The question was which of these 10 crystals of space group R3 reaches a mean nearest-neighbour distance of 2.235 Å, give or take 0.030 Å. I worked through them one by one with PET-OMat-S in UPET 0.3.1. Here are the candidates with their mean atomic mass, which I had beforehand:

\begin{tabular}{lr}
\hline
candidate & mean atomic mass (u) \\
\hline
Ag6WSiO8 & 62 \\
Pd4TeS7 & 65 \\
Fe6RuOsC8 & 45 \\
TaWMoAs3 & 114 \\
WGe3Pb3O12 & 64 \\
HfTi2MnO6 & 43 \\
YIn3O6 & 53 \\
Cd2SiGeO6 & 42 \\
MnFe2BiO6 & 47 \\
In7As6P & 92 \\
\hline
\end{tabular}

I chose with one rule in mind: for crystals of space group R3, earlier results show the mean atomic mass and the mean nearest-neighbour distance mostly rise together, so a higher mean atomic mass points to a larger mean nearest-neighbour distance. The first crystal I calculated was Cd2SiGeO6, which gave 1.914 Å. As the last result was too low, the search moved to a higher mean atomic mass and took Pd4TeS7 (65 u), giving 2.255 Å. So this one fits, and I did not need to look further.